Target: a minimum direct gap of 2.008 eV, within 0.070 eV, among 14 crystals of space group P3m1. Each candidate is calculated in turn with LDA in SIESTA. The candidates and their formation energy, taken from earlier calculations:

```
candidate     formation energy (eV/atom)
MgZn5Te5S                        −0.4059
GaBSbP                           −0.0322
Ge2BiSbTe5                       −0.1476
ZnCdHgTe3                        −0.1718
YScInN3                          −1.6563
Al4AsP3                          −0.5749
MgSiN2                           −1.3317
Ga2InP3                          −0.3014
Zn2Cd4Te3Se3                     −0.3282
Zn3Cd3Te5Se                      −0.2708
Cd2TeSe                          −0.3985
Al5GaN6                          −1.7575
MgPbSeS                          −0.8207
MgCd2S3                          −0.9685
```

Previous results for crystals of space group P3m1 indicate that a higher formation energy mostly comes with a smaller minimum direct gap. Candidates were chosen with this in mind.

Cd2TeSe is calculated first. Its minimum direct gap comes out as 0.191 eV. To bring the result up, YScInN3 is calculated next, with a lower formation energy of −1.6563 eV/atom. It gives 1.967 eV. The crystal sought has been found.